# Selection by volume per atom within a set of crystals that contain sulfur

Which of the 10 crystals that contain sulfur has a volume per atom of 29.4 Å³, within 0.6 Å³? To answer this, candidates were calculated one after another with PBE in VASP 6.6.1.

For each candidate the mean atomic mass is already available, and the values are listed below.

```
candidate     structure  mean atomic mass (u)
Al2CS               R3m                 24.51
MgSnSeS             R3m                 63.51
Hg8Te3Se3S2          Pm                143.03
In4Te2SeS            Cm                103.19
Mg4TeSe2S            Pm                 51.85
CoAgSO              R3m                 53.72
Cu6TeSCl2            C2                 61.18
Ba2LaNbS6          C2/m                 69.88
Sn2Pb2TeSe2S     P4/mmm                121.18
HfS2O6             Pa-3                 37.62
```

In previous work on crystals that contain sulfur, crystals with a higher mean atomic mass were found for the most part to have a larger volume per atom. This observation informed the order in which candidates were examined.

Cu6TeSCl2 was calculated first, with a volume per atom of 18.7 Å³. Since the value was too low, Sn2Pb2TeSe2S was calculated next, its mean atomic mass of 121.18 u being higher. The result was 29.6 Å³. This crystal thus satisfies the target of 29.4 Å³ and concludes the search.